## Band gap of Si13Ge (Cm) as a function of biaxial strain in the (001) plane

For Si13Ge (Cm), the biaxial strain in the (001) plane that gives a band gap of 0.22 eV within 0.03 eV is determined with PBE, using CP2K 2026.2. Structural relaxation had been carried out separately, with PBEsol, prior to these calculations. Calculations can be carried out at -4.5, -3, -1.5 and 0 % and at no other settings.

The first run, at 0 %, gives 0.61 eV. The first run was made at one end of the available settings, and its value was too high. Only settings on one side remain, so -1.5 % was run next. It gave 0.43 eV. From a straight line through the two most recent results, the target is expected near -3.2 %. At -3 %, the closest available setting, 0.24 eV is obtained. The result is close enough to 0.22 eV, so the search is ended. In total, three runs were made.